Using the unnamed code with PBEsol, several runs were made to find the biaxial strain in the (100) plane at which ZnCoPt2O4 (P2/m) has a density of 11.618 g/cm³, allowing a difference of 0.020 g/cm³. Only a fixed set of settings is available for the runs, namely -3, -2, -1 and 0 %.

A first run is made at -1 %, and it gives 11.403 g/cm³. The current result is too low. From physics it is known that stretching a crystal usually lowers its density. Following this, the next run used -3 % and gave 11.616 g/cm³. With this value inside the tolerance, the search is finished.